# A worked search through crystals of four elements for a given formation energy

Here it is shown how one of 10 crystals of four elements can be found with a formation energy within 0.10 eV/atom of −2.26 eV/atom. Each calculation is made with LDA in VASP 6.6.1 and covers a single candidate.

The table below gives the mean nearest-neighbour distance for each candidate, as obtained in earlier calculations.

| candidate | structure | mean nearest-neighbour distance (Å) |
|---|---|---|
| Sr2LaTiO6 | Fm-3m | 2.16 |
| Ga4Sb2AsP | Ama2 | 2.42 |
| ScGaInN3 | C2/m | 2.13 |
| Zn3Be2Te4Se | Imm2 | 2.47 |
| RuMoSi3Ge | P4mm | 2.51 |
| Hf2NbIrO8 | Cmm2 | 2.00 |
| Zn2AlInO5 | P6_3/mmc | 1.93 |
| NiPt2IrSi4 | Pm | 2.37 |
| FeHgPd2O4 | C2/m | 1.94 |
| SiPb4IBr3 | P-43m | 2.96 |

The choice of candidates can be guided by earlier results for crystals of four elements. In those, the formation energy was mostly higher when the mean nearest-neighbour distance was larger. A value of −0.71 eV/atom is obtained for NiPt2IrSi4, the first candidate. The result lies above the target. For this reason FeHgPd2O4 is taken next, as its mean nearest-neighbour distance is smaller (1.94 Å). A value of −0.80 eV/atom is obtained. This result is too high, so a crystal with a smaller mean nearest-neighbour distance is chosen next: Zn2AlInO5, whose mean nearest-neighbour distance is 1.93 Å. It gives −2.25 eV/atom. This result lies within the tolerance, and the search among the crystals is stopped here after three runs.